The target is a substitution energy of 0.93 eV, within 0.09 eV, among 11 cadmium-doped crystals. Each candidate is calculated separately with PBEsol in GPAW. The distance to the site's neighbours of the candidates, taken from earlier calculations, is listed below.

| candidate | crystal structure | defect | mean distance to neighbours (Å) |
|---|---|---|---|
| Bi2Sb2Te5Se | – | Cd-doped, sheet, cell of 20 atoms | 3.0423 |
| Al2AsP | R3m | Cd-doped, cell of 28 atoms | 2.5562 |
| AlGaIn2As4 | R3m | Cd-doped, cell of 32 atoms | 2.5869 |
| Al2InAsP2 | Imm2 | Cd-doped, cell of 30 atoms | 2.5667 |
| Au | hcp | Cd-doped, cell of 36 atoms | 2.9024 |
| Zn4HgTe5 | I-4 | Cd-doped, cell of 40 atoms | 2.7878 |
| LiAlS2 | P3m1 | Cd-doped, cell of 36 atoms | 2.5484 |
| Li2Si | R-3m | Cd-doped, cell of 24 atoms | 2.8929 |
| ReSi | P2_13 | Cd-doped, cell of 32 atoms | 2.7851 |
| ZnS | P6_3mc | Cd-doped, cell of 32 atoms | 2.4678 |
| Cu2ZnSnS4 | I-4 | Cd-doped, cell of 32 atoms | 2.4934 |

In earlier results for cadmium-doped crystals, distance to the site's neighbours and substitution energy mostly move in opposite directions, a larger distance to the site's neighbours coming with lower values of substitution energy. The next candidate is chosen accordingly.

The first result, for Cd-doped Au, is -0.75 eV. The value is too low, so Cd-doped LiAlS2 is tried next for its smaller distance to the site's neighbours of 2.5484 Å. It gives 1.60 eV. A linear estimate from the last two results points to a distance to the site's neighbours of about 2.6493 Å. The nearest remaining candidate is Cd-doped AlGaIn2As4, at 2.5869 Å, which gives 0.90 eV. Being close enough to 0.93 eV, this crystal ends the search.